# Finding the strain along [1-100] under uniaxial stress that gives Co2NiPt (P3m1) a target volume per atom

I look for the strain along [1-100] under uniaxial stress that gives Co2NiPt (P3m1) a volume per atom of 12.363 Å³, within 0.007 Å³. Method: PW91, run in SIESTA. Only -2.4, -1.6, -0.8 and 0 % can be computed, so I stay with those.

Starting point -2.4 %. Result: 12.310 Å³. So far the result is too low. I know that stretching a crystal usually gives it more volume. That points to -1.6 %, and there I got 12.347 Å³. Right direction, but not far enough. I go on to -0.8 %. It gives 12.380 Å³. The search ends without a match. -1.6 % and -0.8 % are neighbouring settings whose results bracket 12.363 Å³, yet both miss the tolerance. I keep -1.6 % as the closest, at 12.347 Å³. Interpolating linearly, 12.363 Å³ would be reached at about -1.21 %.